# Search over share of Mg replaced by Cd for a target volume per atom of MgTe (R3m)

The question here is at which share of Mg replaced by Cd the volume per atom of MgTe (R3m) comes within 0.030 Å³ of 32.867 Å³. I answered it with PBEsol+D3(BJ) calculations in SIESTA 5.4.2. Only the settings 0, 16.7, 66.7, 83.3 and 100 % are open to calculation here.

The first run, at 100 %, gives 33.503 Å³. My first run used a setting at one end of the range, and its value came out too high. That leaves only the settings on one side, so I ran 83.3 % next. It gives 33.390 Å³. The linear estimate from the last two runs is about 6 %. I used 0 %, the nearest setting available, and it gives 32.877 Å³. I accepted this value, since it lies within the tolerance, and made no further runs.

The table below lists all runs described above, in the order in which I made them.

| share replaced (%) | volume per atom (Å³) |
|---|---|
| 100 | 33.503 |
| 83.3 | 33.390 |
| 0 | 32.877 |